Goal: a Young's modulus of 69.5 GPa, within 3.0 GPa, among 12 crystals that contain phosphorus. Method r2SCAN, program VASP, one crystal per run.

From earlier calculations, mean nearest-neighbour distance is already available for each candidate:

| candidate | structure | mean nearest-neighbour distance (Å) |
|---|---|---|
| GaIn2P3 | P3m1 | 2.4554 |
| Al2PN | Pmc2_1 | 2.0248 |
| Be2SiGeAs3P | P1 | 2.2391 |
| In3SbAsP | Imm2 | 2.6515 |
| K4CdAsP | R3m | 2.9488 |
| In2AsP | Pmn2_1 | 2.5782 |
| AlIn2AsP2 | Cm | 2.4484 |
| Al4As3P | Amm2 | 2.4160 |
| In4As3P | Amm2 | 2.6040 |
| In6SbAsP4 | C222 | 2.5969 |
| GaIn2Sb2P | I-4m2 | 2.6324 |
| In3AsP2 | I-4m2 | 2.5767 |

The choice of candidates relies on earlier results for crystals that contain phosphorus, in which a larger mean nearest-neighbour distance has mostly come with a lower Young's modulus.

Began with K4CdAsP, which gives 21.4 GPa. Below target, so smaller mean nearest-neighbour distance next: In3SbAsP, mean nearest-neighbour distance 2.6515 Å, gives 69.8 GPa. This crystal fits. No further candidates checked.